Crystals that contain calcium: screening by band gap

Which of these 9 crystals that contain calcium reaches a band gap of 4.12 eV within 0.20 eV? Running them in turn with BLYP in Quantum ESPRESSO. Before these runs, all structures were relaxed with r2SCAN. Each candidate's mean atomic mass is already available. Here it is.

```
candidate  structure  mean atomic mass (u)
SrCaInPd2         Cc                 91.07
CaCdBiF       P4/nmm                 95.12
CaLi2SiO4      I-42m                 18.25
K2CaSiO4       I-42m                 26.29
Na2CaSiO4      I-42m                 22.27
Ca6SiSnO2     P4/mmm                 41.93
Ca2ScTaO6     P4/mmm                 40.21
Ca2ScNbO6     P4/mmm                 31.40
CaHgBiF       P4/nmm                117.16
```

For crystals that contain calcium, a higher mean atomic mass mostly goes with a smaller band gap. That is from earlier results. We use it to pick the next candidate. K2CaSiO4 first. Result: 3.46 eV. Too low a result points to a lower mean atomic mass, and CaLi2SiO4, at 18.25 u, is calculated next, yielding 5.74 eV. From the last two results, a straight line points to a mean atomic mass of about 23.96 u. Ran Na2CaSiO4 (22.27 u): 4.07 eV. This is the crystal we were looking for. The search ends.